# Finding a chosen elastic constant C44 among crystals with the rock-salt structure

The target is an elastic constant C44 of 32.1 GPa, within 5.0 GPa. There are 12 crystals with the rock-salt structure to choose from. Candidates are calculated one by one, using r2SCAN in the unnamed plane-wave code.

Earlier calculations give the volume per atom of each candidate. The table lists them.

| candidate | volume per atom (Å³) |
|---|---|
| BaSe | 36.71 |
| SnN | 14.29 |
| SnP | 21.40 |
| SnAs | 23.74 |
| LaP | 27.98 |
| TlCl | 33.33 |
| BaTe | 44.04 |
| InS | 22.34 |
| ScBi | 27.14 |
| InN | 12.61 |
| VN | 8.60 |
| ThC | 19.28 |

Earlier results for crystals with the rock-salt structure show a trend. Those with a larger volume per atom mostly have a lower elastic constant C44. This guides the choice.

The search begins with BaTe. The elastic constant C44 is 12.1 GPa. That is too low. So the next crystal should have a smaller volume per atom. The choice is BaSe, with a volume per atom of 36.71 Å³. It gives 16.4 GPa. A linear estimate from the last two results gives a volume per atom of about 9.95 Å³. VN is nearest among those left. Its volume per atom is 8.60 Å³, and it gives 142.3 GPa. Use a straight line through the two latest results. It suggests a volume per atom of about 33.20 Å³. The nearest candidate left is TlCl, at 33.33 Å³. It gives 2.7 GPa. A straight line through the last two results puts the target at a volume per atom of about 28.12 Å³. Among the crystals left, LaP comes nearest, at 27.98 Å³. It gives 36.9 GPa. The value lies within the tolerance. The crystal we wanted has been found.